Screening crystals of space group Cm that contain antimony for a target minimum optical phonon frequency

This search covers 10 crystals of space group Cm that contain antimony. The target is a minimum optical phonon frequency of 101.5 cm⁻¹, within 3.0 cm⁻¹. PET-OMat-S calculations in UPET 0.3.1 are run for one candidate at a time. The bulk modulus of each candidate is known from earlier calculations. The values are listed below.

```
candidate       bulk modulus (GPa)
AlGa5Sb4As2                     48
AlIn6Sb2As5                     46
Al5In3Bi2Sb4P2                  45
Al2Ni3Sb2                      114
Al4SbAsP2                       68
Al2In4Sb3P3                     50
B3SbAsP                        123
AlGa2InSb4                      43
Ni3Sn3Sb                       100
BiSbTe2Se                        8
```

For crystals of space group Cm that contain antimony, earlier results link the bulk modulus and the minimum optical phonon frequency. Where the bulk modulus is higher, the minimum optical phonon frequency is mostly higher. This guides the selection.

First, Al4SbAsP2 is calculated. The result is 61.9 cm⁻¹. The value is below the target. The next candidate needs a higher bulk modulus. Ni3Sn3Sb has 100 GPa and gives 91.4 cm⁻¹. A straight line through the last two results puts the target at a bulk modulus of about 111 GPa. Of the crystals left, Al2Ni3Sb2 comes nearest with 114 GPa, and it gives 102.2 cm⁻¹. The tolerance is met by this crystal. The search took three runs in total.